Among 12 crystals of four elements, we look for a minimum direct gap of 1.6 eV, within 0.1 eV. Calculations with r2SCAN in the unnamed code test the candidates one after another.

Earlier calculations give the formation energy of each candidate. The table lists them.

| candidate | structure | formation energy (eV/atom) |
|---|---|---|
| AlGaSbP | P3m1 | -0.377 |
| Mg8SiGe2Sn | I4/mmm | -0.280 |
| NaLaSn2O6 | P4/mmm | -2.318 |
| Li2TaVO6 | R-3 | -2.650 |
| CaLa2SiO6 | R-3 | -3.412 |
| ZnCd3Hg2Te6 | P3m1 | -0.425 |
| Ca4BiPO | I4mm | -1.812 |
| TaNb2BiO10 | Amm2 | -2.275 |
| NaScZn4N4 | P2/m | -0.446 |
| NaLaHf2O6 | Cmmm | -3.483 |
| Mg2Zn2CdTe5 | I-4m2 | -0.747 |
| Sc4InBN6 | P3m1 | -1.207 |

Among crystals of four elements, a higher formation energy mostly goes with a smaller minimum direct gap. Earlier results show this. We use it to pick the next candidate. We start with ZnCd3Hg2Te6. The result is 0.5 eV. This falls short. A lower formation energy should help, so Ca4BiPO is tried. Its formation energy is -1.812 eV/atom, its result 1.6 eV. This is within the tolerance. It is the crystal we were looking for.